### Tuning the volume per atom of Ga2AsN (P3m1) through the biaxial strain in the (0001) plane

The aim is to find the biaxial strain in the (0001) plane at which the volume per atom of Ga2AsN (P3m1) reaches 16.3 Å³, within 0.1 Å³. Calculations with PBEsol in VASP are used to answer this. Only the settings -2.4, -1.2, 0, +1.2 and +2.4 % were available for the runs.

The first run, at 0 %, gives 16.6 Å³. At this point the result is too high. It is known that stretching a crystal usually gives it more volume. This points the search toward −2.4 %, where the value is 16.0 Å³.

From the last two runs, a linear estimate puts the target at about −1.2 %. The closest setting available is −1.2 %, and there the result is 16.3 Å³. This meets the target of 16.3 Å³ within the tolerance, so the search stops after three runs.